The goal is the thickness of a film with (110) faces at which HgSe (zinc blende) has an ionisation energy of 5.473 eV, to within 0.004 eV. Runs use r2SCAN in VASP. Settings available for runs: 4.3, 8.7, 13 and 17.4 Å. Intermediate values are not covered.

Starting at 8.7 Å, the result is 5.538 eV.
The result lies above the target. To find the direction, a second run at 4.3 Å follows, giving 5.554 eV.
The direction was wrong. On the other side, at 13 Å, the result is 5.500 eV.
The change was in the right direction but too small. A run at 17.4 Å yields 5.471 eV.
This matches the target of 5.473 eV within tolerance. The search stops after four runs.